Question: which of 13 crystals of space group C2 reaches a band gap of 2.07 eV, within 0.20 eV? Candidates are taken one by one and calculated with r2SCAN in VASP. The crystal structures were relaxed beforehand with PBEsol, a different method from the one used for these values. Below, the candidates are listed with their known mean atomic masses.

| candidate | mean atomic mass (u) |
|---|---|
| LuSc5Ta2O14 | 44.8 |
| YAlSi2O7 | 25.8 |
| SbAsTe2Se | 106.2 |
| LiIn5Te8 | 114.4 |
| KCrSb2S7 | 50.8 |
| TiGe2O6 | 32.1 |
| HfSi3O8 | 32.6 |
| Te2Se | 111.4 |
| Li4YTaO6 | 32.8 |
| WC3O8 | 29.0 |
| TiNbSi3Ge | 49.6 |
| GeSeS | 61.2 |
| InAu10Bi | 191.1 |

Earlier results for crystals of space group C2 show that those with a higher mean atomic mass mostly have a smaller band gap. This guides the choice of the next candidate. The first candidate is SbAsTe2Se, with a band gap of 0.00 eV. The value falls short, so the next choice is GeSeS, with a lower mean atomic mass of 61.2 u. It comes out at 2.01 eV. That matches the target 2.07 eV within the tolerance, and the search ends after two runs.